The lattice parameter a of FeCoPb2O6 (Fm-3m) is to be brought to 7.5082 Å, within 0.0070 Å, by adjusting the pressure. All runs use LDA in VASP. Results can be obtained at 0, 4, 8 and 12 GPa. Intermediate or additional settings are not available.

The search begins at 4 GPa, which gives 7.4594 Å. At this stage the result is too low. It is known that pressure usually shortens the lattice parameters. The search therefore moves to 0 GPa, where the value is 7.5095 Å. The target is thereby reached within the tolerance, which ends the search after a total of two runs.